This entry records a search among 12 crystals that contain oxygen for one with a density of 4.05 g/cm³, to within 0.10 g/cm³. Candidates are calculated one after another using PBE+D3(BJ) in VASP 6.6.1.

The mean atomic mass of each candidate, known beforehand, is given in the table below.

| candidate | mean atomic mass (u) |
|---|---|
| Li2Bi2SO3 (Imm2) | 64 |
| BiSb3Br4O4 (I4mm) | 80 |
| Mg2Cd3Sn3O8 (P4mm) | 54 |
| Mg4H2O5 (P-3m1) | 16 |
| ZrHfTeO3 (Pmm2) | 74 |
| GaCuO2 (P4mm) | 41 |
| Sb2Te2O (P4/nmm) | 103 |
| Ca3Ga2Cl2O5 (I4/mmm) | 34 |
| Nb2SeO3 (P3m1) | 52 |
| Nb2PbAs2O9 (I4/mmm) | 49 |
| NbO2 (P6_3/mmc) | 42 |
| V2BrClO2 (Pmm2) | 42 |

In earlier work on crystals that contain oxygen, crystals with a higher mean atomic mass have mostly shown a higher density. The next candidate is chosen with this in mind.

First, BiSb3Br4O4 was calculated, giving 6.59 g/cm³.

The value lies above the target. The next calculation was for GaCuO2, which has a lower mean atomic mass (41 u), and the result was 5.59 g/cm³.

Too high. Following the rule of thumb, Mg4H2O5 was chosen next for its lower mean atomic mass of 16 u, and it gave 3.17 g/cm³.

A linear estimate from the last two results placed the target at a mean atomic mass of about 25 u. The nearest candidate left was Ca3Ga2Cl2O5 (34 u), which gave 4.02 g/cm³.

This identifies the crystal in question, and no further candidates were examined.